This search looks for the biaxial strain in the (001) plane that gives GaInSbAs (Pmm2) an in-plane stress of 0.551 GPa, with a tolerance of 0.100 GPa. All runs use PET-OMAD-S in UPET. Runs are available only at -1.5, -0.75, +0.75 and +1.5 %.

Starting at +1.5 % gives a value of 0.985 GPa. So far the value was too high. The next setting, +0.75 %, lies on the side indicated by the fact that more stretching needs more tensile stress. Its result was 0.502 GPa.

The target of 0.551 GPa is met within the tolerance, and the search is complete. Interpolation between the results gives about +0.826 % for exactly 0.551 GPa.